The aim is to establish, by PBEsol calculations in VASP, the biaxial strain in the (111) plane at which the volume per atom of Al4AsP3 (P-43m) equals 21.28 Å³ to within 0.03 Å³. Only the settings -0.75, 0, +0.75 and +1.5 % are available for calculation.

A first calculation at 0 % yields 21.05 Å³. The result stands too low, and stretching a crystal usually gives it more volume. On that basis +1.5 % is chosen next and gives 21.51 Å³. On a linear estimate the target lies at roughly +0.75 %, so the next run was at +0.75 %. It gives 21.28 Å³. This is within tolerance of the target, so the search ends after three runs.